### Which strain along [11-20] under uniaxial stress gives HfSnS4 (P-3m1) the wanted uniaxial stress

I looked for the strain along [11-20] under uniaxial stress at which the uniaxial stress of HfSnS4 (P-3m1) comes to −2.505 GPa, within 0.200 GPa, using r2SCAN+D3(BJ) in GPAW. The setup allows runs at -1.6, -0.8, +0.8 and +1.6 % and at no other settings.

The first run, at +0.8 %, gives 0.996 GPa. The value so far is too high. Since more stretching needs more tensile stress, the next run was −1.6 %, which gave −2.370 GPa. That is within the tolerance of the target, so the search ends here.